For Rh (fcc), we searched for the strain along [111] under uniaxial stress at which the volume per atom equals 13.133 Å³ to within 0.010 Å³, using LDA as implemented in the unnamed plane-wave code. The setting can take only the values -1.2, 0, +1.2 and +2.4 %, and no other values were available for the calculations.

The search begins at 0 %, with a result of 13.223 Å³. At this point the value is too high. It is known that stretching a crystal usually gives it more volume. Following this, we chose -1.2 %, which gives 13.133 Å³. This is within the tolerance, so the search is complete.